**Finding the strain along [001] under uniaxial stress that gives SrCuO2 (Cmcm) a chosen volume per atom**

For SrCuO2 (Cmcm), the volume per atom should reach 13.926 Å³, within 0.010 Å³. The strain along [001] under uniaxial stress needed is found with PBEsol in VASP 6.6.1. Calculations are available only at -3.6, -2.4, -1.2 and 0 %.

The first result, at 0 %, is 14.094 Å³.

-2.4 % comes next and gives 13.931 Å³. It was chosen because the value so far is too high and stretching a crystal usually gives it more volume. The search therefore ends, since the result is within the tolerance.